At which strain along [110] under uniaxial stress does SiO2 (P4_12_12) have a uniaxial stress of -0.5 GPa? A deviation of up to 0.1 GPa is accepted. The search uses PET-OMat-S calculations run in UPET. Calculations can be performed at -2, -1, +1 and +2 % and at no other setting.

A first run at -2 % gives -1.1 GPa. The last result was too low. It follows from physics that more stretching needs more tensile stress. The search accordingly proceeds to -1 %. The run gives -0.5 GPa. This lies within the tolerance. The search ends after two runs.